## Finding the pressure that gives GaSb (zinc blende) a chosen volume per atom

We want to know at which pressure the volume per atom of GaSb (zinc blende) reaches 28.5 Å³, within 0.3 Å³. We answer this with PBE calculations in the unnamed plane-wave code. Runs are available at -2, -1, 0, 0.9, 2.1, 4.5, 9, 15, 22.5 and 30 GPa and at no other settings.

At 0 GPa, the starting point, the calculation yields 30.0 Å³.

The value obtained so far is too high. Since pressure lowers the volume per atom, the next run uses 4.5 GPa, which gives 27.6 Å³.

Fitting a straight line through the last two runs, we expect the target near 2.81 GPa. The closest setting available is 2.1 GPa, and there the result is 28.7 Å³.

That is within the tolerance, and the search stops here, after three runs in total.